The question here is at which strain along [100] under uniaxial stress the volume per atom of AlCuCl4 (P2/m) reaches 20.964 Å³, to within 0.050 Å³. We answer it with PBE+D4 calculations in CP2K. The available settings are -2.4, -1.2, 0, +1.2 and +2.4 %. Any answer therefore has to be one of these values.

A first run at 0 % returns 20.761 Å³. The result so far is too low. Since stretching a crystal usually gives it more volume, the next setting should lie on the side that corrects this, so we ran +1.2 %, which gave 20.992 Å³. The value is within the tolerance, which completes the search after two runs.